The aim is to find the pressure at which the density of GaAl3N4 (Pm-3m) reaches 5.00 g/cm³, within 0.01 g/cm³. Calculations with PET-OMat-S in UPET 0.3.1 are used to answer this. Calculations are available only at the settings 0, 3, 6, 9 and 12 GPa.

A first calculation at 0 GPa gives a value of 4.90 g/cm³. The value so far is too low. Since pressure raises the density, the next run used 3 GPa, which gave 4.95 g/cm³.

A straight line fitted to the previous two runs crosses the target at about 6.0 GPa. The next calculation uses the closest available setting, 6 GPa, and yields 5.01 g/cm³. The target is met at 6 GPa, where the calculation gives 5.01 g/cm³. This took three runs.

For reference, the runs described above are given below in the order in which they were made.

| pressure (GPa) | density (g/cm³) |
|---|---|
| 0 | 4.90 |
| 3 | 4.95 |
| 6 | 5.01 |